The aim is to identify, among 8 crystals of space group Pm that contain selenium, a crystal whose bulk modulus is 29 GPa to within 1 GPa. Candidates are calculated one after another with PBE+D3(BJ) using VASP. The mean nearest-neighbour distance of each candidate is known from earlier calculations and is listed below.

```
candidate   mean nearest-neighbour distance (Å)
W2Mo2SeS7                                  2.41
TiPtSe2S2                                  2.40
Zr3HfSe6S2                                 2.61
ZrHfSeS3                                   2.56
GaIn3TeSe3                                 2.62
Ga4Se3S                                    2.42
HfPtSe2S2                                  2.48
Mo4TeSe7                                   2.54
```

In earlier results for crystals of space group Pm that contain selenium, the bulk modulus was mostly lower when the mean nearest-neighbour distance was larger. This tendency is used to select among the candidates.

Calculated first, ZrHfSeS3 has a bulk modulus of 38 GPa. The value is above the target. Next comes a crystal with a larger mean nearest-neighbour distance: GaIn3TeSe3, at 2.62 Å. Its result is 27 GPa. A linear estimate from the last two results places the target near a mean nearest-neighbour distance of 2.61 Å. The closest remaining candidate is Zr3HfSe6S2, at 2.61 Å, which yields 37 GPa. The search closes here without a result. According to the results collected and the rule used to guide the search, a crystal meeting the aim would have a mean nearest-neighbour distance from 2.61 Å to 2.62 Å, and no untried candidate lies in this range. The closest approach, 27 GPa, belongs to GaIn3TeSe3.